Sought: the share of Ba replaced by Sr that brings the volume per atom of BaNiO2 (Cmcm) to 14.51 Å³, within 0.08 Å³. Each run uses PBEsol in VASP. Runs are restricted to 0, 25, 50, 75 and 100 %, and the search is confined to these settings.

At 75 %, the first calculation gives 14.09 Å³. The value is too low. One run gives no direction, so the next run is at 100 %, giving 13.65 Å³. Drawing a straight line through the last two results puts the target near 51 %. The run at 50 %, the nearest setting, gives 14.53 Å³. This is within the tolerance. The search is complete after three runs.